Calculations with PET-OMat-S in UPET 0.3.1 are used to determine the biaxial strain in the (001) plane at which HfWO4 (P4/nmm) has a mean nearest-neighbour distance of 2.216 Å, within 0.002 Å. Because the runs were restricted to -1, 0, +1 and +2 %, intermediate settings are not considered here.

The first run, at -1 %, gives 2.179 Å. Given that stretching a crystal usually moves its atoms apart, and that the present value is too low, the setting +1 % follows. Its result is 2.202 Å. A linear estimate based on the last two results gives about +2.2 %. At +2 %, the nearest available setting, the value is 2.215 Å. With this value inside the tolerance, no further runs are needed.